Using rSCAN in GPAW, we compute the effective hole mass of 9 crystals of space group P3m1 one by one until a candidate reaches 1.10 mₑ within 0.04 mₑ. All calculations use structures that we first relax with PBEsol.

For each candidate, the band gap is known from earlier calculations, as the following table shows.

```
candidate  band gap (eV)
Al2AsP              1.58
YAlN2               2.26
Al6AsP5             1.61
BeCdSeS             2.40
ScGaP2              1.27
ScGaAs2             1.07
AlGa2AsP2           1.81
YGa4BN6             1.96
ScGaSb2             0.64
```

In earlier results for crystals of space group P3m1, crystals with a larger band gap mostly show a larger effective hole mass. The search relies on this trend.

Al2AsP comes first, with a calculated effective hole mass of 0.38 mₑ. The value falls short of the target. We therefore choose YAlN2, whose band gap is larger at 2.26 eV, and obtain 1.96 mₑ. A straight line through the last two results puts the target at a band gap of about 1.89 eV. Of the remaining candidates, YGa4BN6 comes closest (1.96 eV) and gives 1.13 mₑ. With this result inside the tolerance, the search identifies this crystal and concludes after three runs.